One candidate at a time, the ionisation energy is calculated with PBEsol in Quantum ESPRESSO until one of 16 films that contain cadmium gives 4.575 eV within 0.050 eV.

Known mean nearest-neighbour distance per candidate, taken from previous calculations:

\begin{tabular}{lrrr}
\hline
candidate & crystal structure & film & mean nearest-neighbour distance (Å) \\
\hline
CdPbS2(11-20) & R-3m & 8.0 Å & 2.5671 \\
Cd5Te4Se(100) & I-4m2 & 6.8 Å & 2.7263 \\
MgCd4Te2Se3(11-20) & R3m & 8.8 Å & 2.6198 \\
MgZnCdTe3(10-10) & P6\_3mc & 3.9 Å & 2.6581 \\
Cd5Te4S(11-20) & R3m & 4.5 Å & 2.6595 \\
CdTe(10-10) & wurtzite & 15.9 Å & 2.7820 \\
InCd2CuS4(100) & I-42m & 5.6 Å & 2.3692 \\
CdSb(001) & Pbca & 8.5 Å & 2.7867 \\
ZnCd3Se4(010) & Cm & 8.4 Å & 2.5021 \\
MgCd3Se2S2(010) & Cm & 10.5 Å & 2.4914 \\
CdHgTeS(11-20) & – & 9 Å, S at the surface & 2.5928 \\
ZnCd2SeS2(100) & I-4m2 & 6.1 Å & 2.4175 \\
Zn2Cd2Te3Se(11-20) & – & 9 Å, Se at the surface & 2.5637 \\
CdHgS2(11-20) & R3m & 4.1 Å & 2.4486 \\
NaLaCd4P4(100) & P2/m & 14.0 Å & 2.6309 \\
Zn2Cd2TeSe3(010) & Cm & 4.2 Å & 2.4484 \\
\hline
\end{tabular}

Earlier results for films that contain cadmium show that a larger mean nearest-neighbour distance mostly goes with a lower ionisation energy. This guides the choice of the next candidate.

First candidate: InCd2CuS4(100), with an ionisation energy of 4.991 eV. A larger mean nearest-neighbour distance should lower the result. Candidate MgCd3Se2S2(010) (2.4914 Å) gives 5.952 eV. The result for MgCd3Se2S2(010) moved away from the target, against the rule of thumb. The mean nearest-neighbour distance is not all that counts. Since the value is above the target, CdTe(10-10) follows, with its larger mean nearest-neighbour distance of 2.7820 Å. It gives 5.255 eV. The result is too high. The next candidate is CdSb(001), with a larger mean nearest-neighbour distance of 2.7867 Å. It gives 4.571 eV. This crystal is the one sought. Search complete.